Finding the shear strain between [001] and [100] that gives ScNbO4 (Cmmm) a wanted mean nearest-neighbour distance

Question: at what shear strain between [001] and [100] is the mean nearest-neighbour distance of ScNbO4 (Cmmm) equal to 2.0004 Å, within 0.0004 Å? Method: PBE calculations with Quantum ESPRESSO 7.5. Only the settings 0, +2.25, +4.5 and +6.75 % are available for runs.

We start at 0 % and get 2.0087 Å.

The first result, taken at an end of the range, was too high. That leaves settings on one side only, so we go on with +4.5 %, which yields 2.0032 Å.

From the last two runs, a linear estimate puts the target at about +6.8 %. At +6.75 %, the nearest available setting, the result is 2.0006 Å.

That is close enough to 2.0004 Å, so we stop.